Our goal here: a minimum direct gap of 3.111 eV for C (I4/mmm), within 0.040 eV, by choosing the right thickness of a hydrogen-capped film with (101) faces. All runs are done with PBE in VASP. The geometries come from an earlier relaxation with LDA. You can pick from 4.3, 6.5, 8.6 and 10.8 Å, and no other settings are possible for the runs.

We start at 4.3 Å and get 3.740 eV. The first run used the setting at one end of the range, and its result was already too high. That leaves only the settings on one side, so the next run uses 6.5 Å, which gives 3.322 eV. Still short of the target, though moving the right way. At 8.6 Å, further along, the result is 3.096 eV. The result lies within the tolerance, which completes the search.